Share of P replaced by N required for a target band gap in Al2AsP (P3m1)

Calculations with r2SCAN in VASP 6.6.1 determine the share of P replaced by N at which the band gap of Al2AsP (P3m1) comes to 0.18 eV, within 0.07 eV. Runs are available only at 0, 33.3, 66.7 and 100 %.

Starting at 0 % gives a value of 2.08 eV.

With the extreme setting, the first result was too high. The search therefore continued on the one remaining side with 33.3 %, which gave 1.31 eV.

A linear estimate points to roughly 82 %, so the next run is at the nearest setting, 66.7 %. It gives 0.18 eV.

This lies within the tolerance of the target, so the search ends.

The complete sequence of runs is given in the following table.

```
share replaced (%)  band gap (eV)
0                            2.08
33.3                         1.31
66.7                         0.18
```